Matching a set ionisation energy within a group of films with (110) faces

Calculations with PBE in VASP search 14 films with (110) faces for an ionisation energy of 4.99 eV, within 0.09 eV. One candidate is calculated at a time.

The mean nearest-neighbour distance of every candidate is known from earlier calculations. It is listed in the following table.

| candidate | crystal structure | film | mean nearest-neighbour distance (Å) |
|---|---|---|---|
| AlAs(110) | zinc blende | 6.0 Å | 2.47 |
| MgCO3(110) | Pnma | 7.0 Å | 1.43 |
| TaBiO4(110) | I4_1/amd | 10.6 Å | 1.94 |
| BaSrCl2F2(110) | Imma | 8.6 Å | 2.66 |
| GaCuSe2(110) | I-42d | 6.0 Å | 2.39 |
| CsI(110) | CsCl type | 6.6 Å | 3.93 |
| AlCuTe2(110) | I-42d | 4.3 Å | 2.56 |
| In2Si2O7(110) | C2/m | 10.5 Å | 1.74 |
| SiSe2(110) | I-42d | 10.0 Å | 2.25 |
| HfSiO4(110) | F-43m | 8.7 Å | 1.68 |
| Ga2InP3(110) | Cmc2_1 | 3.9 Å | 2.35 |
| K2BrCl(110) | P4/mmm | 6.6 Å | 3.20 |
| Ga5Bi2Sb3(110) | – | 11 Å, Bi at the surface | 2.69 |
| SiO2(110) | rutile | 9.0 Å | 1.75 |

In films with (110) faces, the mean nearest-neighbour distance and the ionisation energy mostly move in opposite directions, as earlier results show. Those with a larger mean nearest-neighbour distance thus tend to have a lower ionisation energy. This guided the search.

First, BaSrCl2F2(110) is tried. It gives an ionisation energy of 6.47 eV. The result is too high. The next crystal, CsI(110), has a larger mean nearest-neighbour distance of 3.93 Å. It yields 5.02 eV. The crystal meets the condition. The search took two runs.